The target is an elastic constant C11 of 41 GPa, within 4 GPa, among 12 crystals that contain mercury. Each candidate is calculated in turn with PBE, using CP2K.

Known values of the formation energy from earlier calculations are collected for all candidates here.

```
candidate    structure  formation energy (eV/atom)
CdHgTeS           P3m1                     -0.2949
ZnCdHgTe3         P3m1                     -0.4635
HgPbSe2           R-3m                     -0.2919
CdHg2Te2Se        P3m1                     -0.2922
HgPbS2            R-3m                     -0.2393
Cd2HgTe2S         P3m1                     -0.3845
HgPt            P4/mmm                      0.0641
ZnHgS2            P3m1                     -0.4771
SrHgTe2           R-3m                     -0.8079
HgAsSe2           R-3m                     -0.0467
Hg4TeSeS2         P3m1                     -0.1474
TaHg3       Cu3Au type                      0.4444
```

In earlier results for crystals that contain mercury, crystals whose formation energy is higher mostly had a higher elastic constant C11. The search follows this rule within the family.

1. The search opens with Cd2HgTe2S, whose elastic constant C11 comes out as 59 GPa.
2. Since the result exceeds the target, ZnHgS2 follows, its formation energy being lower at -0.4771 eV/atom. The result is 82 GPa.
3. Contrary to the rule of thumb, ZnHgS2 lands further from the target. Other factors besides formation energy play a part. With the result too high, SrHgTe2 is chosen for its lower formation energy of -0.8079 eV/atom. It returns 41 GPa.

This crystal matches the target of 41 GPa and is the one that was looked for. The search ends after three runs.